We look for the biaxial strain in the (0001) plane at which AlGaIn2O6 (R3) has a band gap of 4.49 eV. A deviation of up to 0.01 eV is accepted. Each run is a PBE0@PBE calculation with GPAW 26.7.0. Structure relaxation was done separately, with PBE. Only the settings -3, -2, -1 and 0 % are available for runs.

At 0 %, the first calculation gives 4.21 eV. The opening run used one end of the settings. Its value is below what we want. Only the settings on one side can help now. With -2 %, the result is 4.41 eV. A linear estimate from the last two points puts the target near -2.8 %. We run -3 %, the closest setting. It gives 4.49 eV. The result falls within the tolerance. The search is done, with three runs in total.